This study identifies, by calculation, the pressure required for the Fermi velocity of HfWCN (R3m) to equal 6.855 ×10⁵ m/s within 0.020 ×10⁵ m/s. All runs use PBE as implemented in VASP. Runs are available exclusively at 0, 5, 10 and 15 GPa, and no intermediate settings were examined.

An initial run at 0 GPa yields 6.447 ×10⁵ m/s.

With the extreme setting yielding an insufficient value in the first run, the remaining candidates all lie on a single side. The subsequent calculation at 10 GPa returns 6.735 ×10⁵ m/s.

A linear estimate from the two latest runs gives approximately 14.2 GPa. Running at the nearest available setting, 15 GPa, yields 6.857 ×10⁵ m/s.

The result agrees with 6.855 ×10⁵ m/s to within the tolerance, so the search ends here, after three runs in total.